Among 11 crystals that contain lead, one with an effective electron mass of 0.46 mₑ, within 0.02 mₑ, is sought. The effective electron mass is calculated for one candidate after another with PBEsol in VASP.

The minimum direct gap of each candidate is known from earlier calculations and is listed below.

```
candidate     structure  minimum direct gap (eV)
Cs2SnPbBr5Cl       Amm2                     0.78
BePbS2             P3m1                     0.80
Zr2SnPbO6           R3m                     2.56
Cs2SnPbCl6         P4/m                     1.32
PbTe2O6          P2_1/c                     1.89
Zr2SnPbO6          Pmm2                     1.73
Ge2PbTe3          P-3m1                     0.43
SrTi2PbO6          I4mm                     2.01
SrHfTiPbO6         Pmmm                     2.37
Zn5PbSe4S2           Cm                     1.50
HfPbBi2O6          Pmm2                     0.99
```

Earlier results for crystals that contain lead show that a larger minimum direct gap mostly goes with a larger effective electron mass. This is used to guide the choice.

1. HfPbBi2O6 is calculated first and yields 0.60 mₑ.
2. Since the target has been exceeded, BePbS2 is chosen for its smaller minimum direct gap of 0.80 eV, and it gives 0.47 mₑ.

This crystal is therefore the one sought, and the search is ended.